At which biaxial strain in the (0001) plane does the volume per atom of Zr3Te5S (P3m1) come to 26.16 Å³, within 0.06 Å³? Calculations with PBE+D3(BJ) in the unnamed plane-wave code give the answer. Keep in mind that runs exist for -3, -2, -1 and 0 % only.

We start at 0 %, which gives 27.33 Å³. The value so far is too high. Since stretching a crystal usually gives it more volume, the next run moves to −2 %, which gives 26.57 Å³. A linear estimate from the last two runs puts the target near −3.1 %. We use the closest available setting, −3 %, and get 26.15 Å³. This meets the target within the tolerance. In total the search took three runs.